The task was to find, among 11 crystals that contain germanium, one whose effective electron mass was 1.07 mₑ within 0.03 mₑ. Candidates were calculated one at a time with PBEsol+U in VASP.

From earlier calculations, the candidates had the following values of band gap:

| candidate | structure | band gap (eV) |
|---|---|---|
| HfSi2GeO8 | Immm | 2.33 |
| Ti3GeO8 | P2/m | 1.93 |
| Si3GeO8 | P2/m | 3.67 |
| GeSn3O8 | P2/m | 0.82 |
| Hf3GeO8 | P2/m | 2.48 |
| ZrHfGe2O8 | P422 | 3.60 |
| SiGeO4 | F-43m | 3.97 |
| MgZnSiGeP4 | I-4 | 1.23 |
| Zn2SiGeP4 | I-4 | 1.04 |
| Mg2SiGeP4 | I-4 | 1.29 |
| ZrHfTiGeO8 | P222 | 3.09 |

The choice was guided by earlier results for crystals that contain germanium: a larger band gap mostly went with a larger effective electron mass. The first candidate was MgZnSiGeP4, with an effective electron mass of 0.43 mₑ. To bring the value up, we picked Hf3GeO8, with a larger band gap of 2.48 eV, and obtained 0.52 mₑ. The result was below the target, so ZrHfGe2O8 came next, at a larger band gap of 3.60 eV. It gave 1.07 mₑ. It met the target of 1.07 mₑ, so no further crystals were examined.